### Selecting crystals that contain vanadium by maximum zone-centre phonon frequency without LO shift

This entry searches 12 crystals that contain vanadium for a maximum zone-centre phonon frequency without LO shift of 910.4 cm⁻¹ within 30.0 cm⁻¹. Each candidate is calculated in turn with MACE-MPA-0 in MACE 0.3.16.

For each candidate, the bulk modulus is known from earlier calculations:

```
candidate     structure  bulk modulus (GPa)
CsV2P2           I4/mmm               46.03
TiVWGe6              P2              156.82
VMoGe3As             Cm              128.15
ScVB4              Pmmm              227.67
NbVGa6             C2/m              124.00
TaVGe2             R-3m              135.13
VPtSi      half-Heusler              188.84
V3Cu3Sn2          P-6m2              111.24
VW4Si9Ge           I4mm              264.40
VCrB4              Pmma              279.62
VFe3N             Pm-3m              201.93
HfTaVSi6             P2              189.04
```

The candidates are crystals that contain vanadium. Earlier results for crystals that contain vanadium indicate that a higher bulk modulus mostly comes with a higher maximum zone-centre phonon frequency without LO shift, and this guides which candidate is tried.

A first calculation for VFe3N yields 524.8 cm⁻¹.

Too low: the search moves to a higher bulk modulus, choosing VCrB4 (279.62 GPa). The result is 936.5 cm⁻¹.

This matches the target of 910.4 cm⁻¹ within the tolerance, so the crystal is the one looked for.